Here we search among crystals. There are 12 films with (001) faces to choose from. We want an electron affinity of 3.89 eV (within 0.20 eV). Each calculation uses VASP 6.6.1 with r2SCAN and covers one candidate. Before these calculations, each structure was relaxed with PBEsol. Each candidate's band gap is known from earlier calculations. The table lists them.

| candidate | crystal structure | film | band gap (eV) |
|---|---|---|---|
| SnPb2S3(001) | Immm | 12.4 Å | 0.79 |
| KCl(001) | rock salt | 12.5 Å | 5.81 |
| Rb2CaH4(001) | – | 15 Å, H at the surface | 3.69 |
| MnWO4(001) | P2/c | 5.0 Å | 2.51 |
| RhAsTe(001) | – | 12 Å, As at the surface | 0.23 |
| Mg2ZnO3(001) | I4/mmm | 19.0 Å | 2.82 |
| AlHO2(001) | Pa-3 | 11.9 Å | 5.01 |
| GeO2(001) | rutile | 4.3 Å | 0.99 |
| AgCl(001) | rock salt | 21.8 Å | 1.47 |
| YbPbTe2(001) | – | 12 Å, Pb at the surface | 0.90 |
| Rb2CaH3Br(001) | – | 15 Å, Br at the surface | 4.09 |
| CsBr(001) | rock salt | 14.4 Å | 4.96 |

Among films with (001) faces, a larger band gap mostly goes with a smaller electron affinity. This guides our choice. Candidate one is KCl(001), with a result of 0.73 eV. To bring the value up, the next candidate has a smaller band gap: MnWO4(001) (2.51 eV). The result is 3.71 eV. This crystal meets the target, 3.89 eV, and we stop after two runs.